The aim is to identify, among 11 crystals of space group Cmce, one with a density of 2.160 g/cm³ within 0.300 g/cm³. The candidates are calculated one after the other with PBE in the unnamed plane-wave code. Values of the mean atomic mass, known beforehand for every candidate, are collected in the following table.

```
candidate  mean atomic mass (u)
Mg                           24
Sc                           45
Co                           59
H                             1
C                            12
Ti                           48
K                            39
Ru                          101
Al                           27
Pb                          207
Ni                           59
```

Among crystals of space group Cmce, earlier results indicate that the density is mostly higher where the mean atomic mass is higher. The candidates are selected with this in mind. The search begins with Sc, and its density is found to be 2.854 g/cm³. This result is too high, so a crystal with a lower mean atomic mass is taken next: Al, with a mean atomic mass of 27 u. It gives 2.185 g/cm³. The result lies within the tolerance of the target, so this is the crystal that was looked for, and the search is concluded after two runs.